**Finding the strain along [001] under uniaxial stress that gives NiB (Cmcm) a target volume per atom**

This brief looks for the strain along [001] under uniaxial stress at which NiB (Cmcm) has a volume per atom of 7.934 Å³, to within 0.005 Å³. The calculations use PET-MAD-S 1.6 and are run with UPET. For reference, the available settings are -1.5, -0.75, 0, +0.75 and +1.5 %, and no others.

A first run is made at +0.75 %. The result is 7.909 Å³. So far the result is too low, and stretching a crystal usually gives it more volume. The search therefore continues with +1.5 %, and the value becomes 7.933 Å³. The value is now close enough to 7.934 Å³, and the search ends after two runs.